Screening crystals that contain indium by maximum zone-centre phonon frequency without LO shift

Of 9 crystals that contain indium, one is sought whose maximum zone-centre phonon frequency without LO shift is 598.79 cm⁻¹, within 30.00 cm⁻¹. Runs use MACE-MPA-0 in MACE 0.3.16, one candidate after another.

Each candidate has a known mean nearest-neighbour distance from earlier calculations. They are as follows.

| candidate | structure | mean nearest-neighbour distance (Å) |
|---|---|---|
| GaInB2N4 | Pm | 1.63 |
| InNi3Bi | P-6m2 | 2.54 |
| ScIn3O6 | P-3m1 | 2.15 |
| InB6Sb5P2 | R3m | 2.21 |
| In6CS | P-6m2 | 2.49 |
| Ti2InCu | I4/mmm | 2.84 |
| InAgW2O8 | I-4 | 1.93 |
| InFe5 | Cmmm | 2.49 |
| AlIn | CsCl type | 3.05 |

Among crystals that contain indium, a larger mean nearest-neighbour distance has mostly gone with a lower maximum zone-centre phonon frequency without LO shift in earlier results. The search uses this as a guide, within crystals that contain indium.

Starting with InNi3Bi, the result is 216.56 cm⁻¹. Too low. The next candidate should have a smaller mean nearest-neighbour distance, so InAgW2O8 (1.93 Å) is tried. It gives 842.50 cm⁻¹. On a linear estimate the target needs a mean nearest-neighbour distance of about 2.17 Å. Among the remaining candidates, ScIn3O6 is closest at 2.15 Å. Its result is 591.52 cm⁻¹. This crystal is the one sought. The search is complete after three runs.